Calculations with PBEsol in GPAW were used to determine the share of Si replaced by Sn at which the mean nearest-neighbour distance of SiGe3 (Cm) reaches 2.447 Å, within 0.005 Å. No settings other than 0, 33.3, 66.7 and 100 % were considered in the calculations.

At 0 %, the first run yields 2.416 Å.
A value that was too low was obtained in the first run, which used one of the two extreme settings. The remaining candidates all lay on one side, and 66.7 % was taken next. The result was 2.471 Å.
By a linear estimate from the last two runs, the target lies at about 38 %. The run is made at the nearest available setting, 33.3 %, and gives 2.445 Å.
This value lies within the tolerance, so the search was concluded after three runs.